Problem: find a crystal among 9 crystals of space group I4/mmm with a mean nearest-neighbour distance of 2.69 Å, within 0.03 Å. Method: calculate the mean nearest-neighbour distance with optB88-vdW in SIESTA 5.4.2, candidate by candidate. Below, each candidate is listed with its mean atomic mass, which is known beforehand.

| candidate | mean atomic mass (u) |
|---|---|
| SrC2 | 37.2 |
| TiGe2 | 64.4 |
| K2MgI4 | 87.2 |
| InAg3 | 109.6 |
| ZnPb2Se3 | 119.4 |
| ZrTa2C3 | 81.5 |
| ZnSn2Se3 | 90.0 |
| SrGe2 | 77.6 |
| SrSi2 | 47.9 |

In crystals of space group I4/mmm, as earlier results show, the mean nearest-neighbour distance is mostly larger where the mean atomic mass is higher. This points to which candidate to take.

The search starts with InAg3, which gives 2.99 Å. To bring the value down, we pick a crystal whose mean atomic mass is lower: ZnSn2Se3, at 90.0 u. The result is 2.68 Å. Since this result lies within the tolerance, this crystal is the one sought.